Among 11 films that contain gallium, one with an ionisation energy of 4.2 eV, to within 0.1 eV, is sought. Each candidate is calculated in turn with PBEsol in GPAW 26.7.0. Earlier calculations provide the mean nearest-neighbour distance of all candidates. They are listed here.

| candidate | crystal structure | film | mean nearest-neighbour distance (Å) |
|---|---|---|---|
| GaSb(110) | zinc blende | 8.6 Å | 2.64 |
| GaAgTe2(110) | I-42d | 8.9 Å | 2.62 |
| Ga2BiSb(110) | – | 9 Å, Sb at the surface | 2.68 |
| Ga4As3P(010) | Cm | 6.0 Å | 2.41 |
| AlGa2Sb3(010) | Imm2 | 19.5 Å | 2.64 |
| GaIn2Sb3(100) | Imm2 | 4.5 Å | 2.67 |
| AlGa2Bi3(100) | I-4m2 | 9.0 Å | 2.73 |
| GaB2As3(110) | Cmc2_1 | 16.1 Å | 2.12 |
| AlGaInAs3(11-20) | P3m1 | 10.3 Å | 2.48 |
| GaBSb2(11-20) | R3m | 4.0 Å | 2.30 |
| GaF3(10-10) | R-3c | 7.2 Å | 1.84 |

Earlier data on films that contain gallium show that the ionisation energy is mostly lower where the mean nearest-neighbour distance is larger. This holds for films that contain gallium and directs the search.

The search starts with GaSb(110), which gives 4.6 eV.

The target lies below this value, so AlGa2Bi3(100), at a larger mean nearest-neighbour distance of 2.73 Å, is calculated next: 4.2 eV.

This crystal satisfies the target, and no further candidates are needed.